**Finding the pressure that gives HgH4C3I2N (P-1) a chosen band gap**

The question is which pressure brings the band gap of HgH4C3I2N (P-1) to 2.849 eV, within 0.050 eV. Runs with HSE12 in VASP are used to find it. The geometries used here come from an earlier relaxation with r2SCAN+D3(BJ). The search is restricted to 0, 2, 4 and 8 GPa, since runs are possible at these settings alone.

Starting at 0 GPa, the calculation returns 3.602 eV.

The first run was made at an extreme setting. Its result was too high. This left only the settings on one side as candidates. The next choice was 2 GPa, which gave 3.103 eV.

A larger step in the same direction is needed. The run at 4 GPa gives 2.855 eV.

With 2.855 eV at 4 GPa, the target is reached. This took three runs.